The strain along [100] under uniaxial stress at which ZrS2 (Pca2_1) attains a chosen uniaxial stress

Using ABINIT 10.8.3 with PBEsol, we looked for the strain along [100] under uniaxial stress at which ZrS2 (Pca2_1) attains a uniaxial stress of 2.03 GPa, accepting results within 0.20 GPa. Runs are available at -1.5, -0.75, +0.75 and +1.5 % and at no other settings.

The first run, at -1.5 %, gives -2.23 GPa. The value so far is too low. Since more stretching needs more tensile stress, the next run moved to +0.75 %, which gave 1.10 GPa.

A straight line through the last two runs reaches the target at about +1.38 %. The nearest available setting is +1.5 %, which gives 2.17 GPa. This is within the tolerance of the target value, so the search ends here after three runs.

The following table brings together each of these runs in the order they were made.

```json
[
  {"strain (%)": -1.5, "uniaxial stress (GPa)": -2.23},
  {"strain (%)": 0.75, "uniaxial stress (GPa)": 1.10},
  {"strain (%)": 1.5, "uniaxial stress (GPa)": 2.17}
]
```